We searched for the pressure that brings the lattice parameter a of GaS (R-3m) to 3.5683 Å within 0.0030 Å, using r2SCAN+D3(BJ) in VASP. We can run at 0, 1, 2 and 4 GPa and at no other setting.

Starting at 0 GPa, we obtain 3.5860 Å. So far the result is too high, and pressure usually shortens the lattice parameters. The search therefore moves to 2 GPa, with 3.5522 Å. From a straight line through the last two runs, the estimate is 1.0 GPa. The run at 1 GPa, nearest to it, gives 3.5686 Å. That matches 3.5683 Å within tolerance, so the search stops here, after three runs.